**Picking one of the crystals that contain aluminium by its formation energy**

The goal is to find which of 9 crystals that contain aluminium has a formation energy of -1.338 eV/atom, within 0.040 eV/atom. The formation energy is calculated with PET-MAD-S 1.6 in UPET, one candidate at a time.

We begin with known values. The following table gives the volume per atom of each candidate from earlier calculations.

| candidate | volume per atom (Å³) |
|---|---|
| AlAuSn2 (P-3m1) | 23.1 |
| AlInP2 (P-4m2) | 23.0 |
| BaAl4PbTe8 (P422) | 34.2 |
| Al3SbAs2 (I-4m2) | 25.0 |
| Al3GaIn2As6 (C2) | 24.6 |
| ScAl2Ga3N6 (P3m1) | 11.5 |
| Al3Ga4InAs8 (P3m1) | 23.5 |
| YAl3N4 (Cmmm) | 9.9 |
| Y3AlP4 (Pm-3m) | 21.9 |

We use a trend to guide the search. For crystals that contain aluminium, earlier results link a larger volume per atom to a higher formation energy in most cases.

The first crystal to be calculated is ScAl2Ga3N6. It gives -1.166 eV/atom.

This result is too high. So the next candidate should have a smaller volume per atom. I chose YAl3N4, with a volume per atom of 9.9 Å³. It gives -1.365 eV/atom.

The result lies within the tolerance. This crystal is the answer, found after two runs.